The band gap of Mg2Pb3SeS4 (Imm2) as a function of biaxial strain in the (001) plane

The aim here is to find the biaxial strain in the (001) plane at which the band gap of Mg2Pb3SeS4 (Imm2) reaches 0.92 eV, within 0.02 eV. The calculations use rev-vdW-DF2 in CP2K 2026.2. We took the crystal structures as relaxed beforehand with PBEsol. Calculations were possible only at 0, +1, +2 and +3 %.

At +3 %, the first calculation gives 1.10 eV. With the first run at an extreme setting and its value too high, every remaining setting lies on one side of it. Of these, we take +1 % next, and it gives 0.92 eV. Since the result now agrees with the target within the tolerance, no further runs are needed.